Pressure needed for a given mean nearest-neighbour distance in SiGe2Sn (P3m1)

The question here is at which pressure the mean nearest-neighbour distance of SiGe2Sn (P3m1) reaches 2.424 Å, within 0.003 Å. It is answered with PBE calculations in VASP 6.6.1. For this question the available runs cover 0, 1.5, 3 and 6 GPa only.

At 3 GPa, the starting point, the calculation yields 2.457 Å.

The value so far is too high, and since pressure usually brings the atoms closer together, the next setting to try is 6 GPa, which gives 2.426 Å. The result lies within the allowed deviation from the target, so the search ends after two runs.